Target: an effective hole mass of 1.1 mₑ, within 0.1 mₑ. The candidates are 8 crystals that contain lutetium. We run PBE calculations in ABINIT, one crystal after another.

We already have band gaps for all candidates from earlier calculations. They are listed below.

| candidate | band gap (eV) |
|---|---|
| LuGaO3 (R32) | 2.8 |
| CsLuS2 (R-3m) | 2.1 |
| LuAlGa2O6 (R3) | 3.4 |
| LuAl2GaO6 (R3) | 3.7 |
| LuGaO3 (P6_3/mmc) | 2.2 |
| LuSc2AlO6 (R3) | 4.4 |
| LuTlSeS (R3m) | 1.1 |
| LuScAl2O6 (P-3m1) | 3.9 |

For crystals that contain lutetium, earlier results link band gap and effective hole mass. A larger band gap usually means a larger effective hole mass. The choice follows that link.

The search begins with LuGaO3 (R32), which gives 2.0 mₑ. This is too high. So we pick a crystal with a smaller band gap: CsLuS2, at 2.1 eV. It gives 0.5 mₑ. A linear estimate from the last two points suggests a band gap near 2.4 eV. The closest remaining crystal is LuGaO3 (P6_3/mmc), at 2.2 eV. The result is 1.2 mₑ. The result is close enough to the target. So this crystal is the one we wanted.